Adjusting pressure to set the band gap of BaCaTi2O6 (Pm)

Calculations with PBEsol in GPAW 26.7.0 were used to find the pressure that brings the band gap of BaCaTi2O6 (Pm) to 1.989 eV within 0.006 eV. Within this data set, the setting takes the values 0, 4, 8 and 12 GPa only.

A first run was made at 0 GPa. It gives 2.095 eV. A value that is too high at the very end of the range leaves only the settings on one side to be tried, and the search accordingly moved to 8 GPa, where the result was 1.987 eV. This is within the tolerance, and the search ends after two runs. The setting that would give exactly 1.989 eV, interpolated between the runs, is about 7.85 GPa.